**A search of crystals that contain indium for a given maximum zone-centre phonon frequency without LO shift**

Which of the 13 crystals that contain indium has a maximum zone-centre phonon frequency without LO shift of 417.7 cm⁻¹? A result within 10.0 cm⁻¹ is accepted, and the maximum zone-centre phonon frequency without LO shift is obtained for each candidate separately from PET-MAD-S 1.6+D3(BJ) calculations in UPET.

The search is guided by the mean atomic mass, which is known for each candidate and given in the table below.

| candidate | mean atomic mass (u) |
|---|---|
| Ga2In3Sb5 (Cm) | 109.3 |
| AlGa2In3P6 (Cm) | 58.1 |
| Ga3In3Sb2P4 (Cm) | 76.8 |
| Ga2In2Se3S (P3m1) | 79.8 |
| YScInN3 (Imm2) | 48.5 |
| AlIn2Sb3 (P3m1) | 103.7 |
| GaInSeS (R3m) | 73.9 |
| NaIn2AgS4 (C2/m) | 61.1 |
| InTe (P6_3/mmc) | 121.2 |
| YAlInN3 (P3m1) | 45.5 |
| AlIn2AsP2 (Cm) | 65.6 |
| ScInN2 (I4_1/amd) | 46.9 |
| In7Sb4P3 (R3m) | 98.8 |

Earlier results for crystals that contain indium show a tendency for a higher mean atomic mass to go with a lower maximum zone-centre phonon frequency without LO shift, and this tendency guides the search.

For GaInSeS, taken first, the maximum zone-centre phonon frequency without LO shift comes out as 308.4 cm⁻¹. The value lies below the target. A candidate with a lower mean atomic mass is therefore needed, and AlGa2In3P6, with 58.1 u, is calculated, giving 424.6 cm⁻¹. This crystal meets the target within the tolerance, and no further candidates are examined after two runs.